Question: what strain along [100] under uniaxial stress gives Sc2ZrPbO6 (Pmn2_1) a volume per atom of 13.196 Å³, within 0.010 Å³? The runs below use MACE-MPA-0 as implemented in MACE 0.3.16. Available settings: 0, +1.5, +3 and +4.5 %. Calculations at other settings are not possible.

I start at 0 % and obtain 12.918 Å³. My current result is too low, and stretching a crystal usually gives it more volume. I therefore chose +3 % and obtained 13.099 Å³. A linear estimate from the two latest runs gives about +4.6 %. The closest setting I can use is +4.5 %. It gives 13.190 Å³. It matches the target of 13.196 Å³ within the tolerance. Search complete.